## A target maximum zone-centre phonon frequency without LO shift among crystals of space group Pm that contain nitrogen

The target is a maximum zone-centre phonon frequency without LO shift of 809.0 cm⁻¹, with a tolerance of 20.0 cm⁻¹, among 13 crystals of space group Pm that contain nitrogen. Each candidate is calculated in turn with PET-MAD-S 1.6 in UPET.

Earlier calculations give the mean nearest-neighbour distance for every candidate, as listed here.

| candidate | mean nearest-neighbour distance (Å) |
|---|---|
| Al2GaIn5Sb2N6 | 2.115 |
| Ga2In2SbN3 | 2.041 |
| AlGa2AsN4 | 1.899 |
| Si2GePb3N8 | 1.877 |
| HfSi2Ge3N8 | 1.787 |
| SiGe3Sn2N8 | 1.833 |
| Al5Ga2InAs6N2 | 2.208 |
| TiSi4GeN8 | 1.749 |
| YAl4Ga3N8 | 1.920 |
| Zr2As3S12N | 2.106 |
| GaIn3N4 | 2.063 |
| Si3Pb3N8 | 1.854 |
| Si3Ge2SnN8 | 1.777 |

Guided by earlier results for crystals of space group Pm that contain nitrogen, the search assumes that a larger mean nearest-neighbour distance mostly means a lower maximum zone-centre phonon frequency without LO shift.

The first candidate is Si3Pb3N8, and its maximum zone-centre phonon frequency without LO shift comes out as 1008.7 cm⁻¹. The result exceeds the target. Moving to a larger mean nearest-neighbour distance, the next candidate is Ga2In2SbN3 (2.041 Å), which gives 661.1 cm⁻¹. A straight line through the last two results puts the target at a mean nearest-neighbour distance of about 1.961 Å. Of the remaining candidates, YAl4Ga3N8 comes nearest (1.920 Å), and it gives 816.2 cm⁻¹. That makes it the crystal sought, and the search stops after three runs.